Which of 10 crystals of space group Pmm2 has a Debye temperature of 237.84 K, within 5.00 K? The Debye temperature is calculated with PET-MAD-S 1.6+D3(BJ) in UPET, one candidate at a time. Values of mean nearest-neighbour distance, known from earlier calculations, are as follows for each candidate.

```
candidate,mean nearest-neighbour distance (Å)
AlGaIn2Sb4,2.701
AlGaIn2As4,2.502
Ti2PdPtSiGe,2.528
In4SbAsP2,2.603
Be3HgSe2S2,2.211
Al3InSbAsP2,2.449
AlGaIn2P4,2.412
AlIn3SbAsP2,2.516
GaInAsP,2.445
Zn2Cd2SeS3,2.423
```

For crystals of space group Pmm2, earlier results suggest that a larger mean nearest-neighbour distance usually comes with a lower Debye temperature, so the choice follows that trend.

The first candidate is Zn2Cd2SeS3. Its Debye temperature comes out as 252.03 K. The last value is too high. Choosing a larger mean nearest-neighbour distance leads to Al3InSbAsP2, with a mean nearest-neighbour distance of 2.449 Å, which gives 342.02 K. The result for Al3InSbAsP2 does not follow the rule of thumb, since it is further from the target. The mean nearest-neighbour distance is only part of the picture, and the search goes on. Since the value exceeds the target, we turn to a crystal with a larger mean nearest-neighbour distance, AlGaIn2Sb4 (2.701 Å). Its result is 217.63 K. Joining the last two results by a straight line gives a mean nearest-neighbour distance of about 2.660 Å for the target. Among those left, In4SbAsP2 is closest, at 2.603 Å, and it gives 240.47 K. This crystal is the one sought, and the search ends.